Among 14 crystals of three elements, we want the one that reaches a shear modulus of 32.17 GPa, within 4.00 GPa. We compute the shear modulus with MACE-MPA-0 in MACE, one crystal after another.

Here is the volume per atom for each candidate, taken from earlier calculations.

```
candidate	structure	volume per atom (Å³)
NbSi4C5	Imm2	11.233
RbGaTe2	P6_3/mmc	32.814
AlFe6Ge2	P-62m	12.526
Ti3NbB4	Pm	10.812
GaFeCo2	Heusler	11.797
Sr3Cu2O5	Immm	14.394
Ge3PbO8	Cmmm	10.900
Ca3GeSe4	Pmmm	25.834
Ta2MoN3	P-6	10.955
BaTiO3	R3m	13.483
Ti3Cd2O8	R-3m	13.275
Cu3AgPt2	Pm	14.316
ZrHf4N5	Immm	11.770
Nb6CN2	P-31m	13.854
```

Among crystals of three elements, a larger volume per atom mostly goes with a lower shear modulus, judging by earlier results. That guides our choice here. First up is Ti3Cd2O8. It comes out at 46.89 GPa. Too high. We move to a larger volume per atom and take Cu3AgPt2, whose volume per atom is 14.316 Å³. It gives 54.94 GPa. That goes against the rule of thumb: Cu3AgPt2 takes us away from the target. Clearly volume per atom isn't the whole story, so we continue. Since we're above the target, we try Sr3Cu2O5, with its larger volume per atom of 14.394 Å³. It gives 57.18 GPa. The rule of thumb fails for Sr3Cu2O5, whose result moves away from the target. We note that volume per atom isn't all that counts and keep going. Since we're above the target, we try Ca3GeSe4, with its larger volume per atom of 25.834 Å³. It gives 31.78 GPa. Here we find it: this is the crystal we are after.